# Finding the pressure at which KLaHfTiO6 (F-43m) reaches a set lattice parameter a

Goal: a lattice parameter a of 7.9321 Å for KLaHfTiO6 (F-43m), within 0.0080 Å, by adjusting the pressure. All runs use r2SCAN in VASP. The workflow only runs at a fixed set of settings, so I can choose among 0, 3, 6, 9 and 12 GPa and no other values.

I start at 9 GPa, which gives 7.8832 Å. So far the result has been too low. Pressure usually shortens the lattice parameters, which is why I chose 3 GPa for the next run. The result was 7.9566 Å. A straight line through the last two runs reaches the target at about 5.0 GPa. The nearest available setting is 6 GPa, which gives 7.9188 Å. The search ends without a match. The target of 7.9321 Å lies between the results for 3 GPa and 6 GPa, two neighbouring settings, but neither result is within the tolerance. The closest is 6 GPa, with 7.9188 Å. A straight line between the two results reaches the target at about 4.9 GPa.